This search targets an effective hole mass of 1.43 mₑ, within 0.01 mₑ, for TiO2 (I4_1/amd). The variable is the biaxial strain in the (001) plane, and PBE calculations in Quantum ESPRESSO 7.5 supply each value. Only the settings -1.2, 0, +1.2 and +2.4 % enter the calculations, so the answer must come from among them.

A first run at 0 % returns 1.48 mₑ. The value lies above the target. One run alone does not reveal the direction, so we try +1.2 % next and obtain 1.45 mₑ.

From the last two runs, a linear estimate gives about +2.0 %. The nearest setting we can use is +2.4 %, which yields 1.43 mₑ. This is within the tolerance of the target value, so the search ends.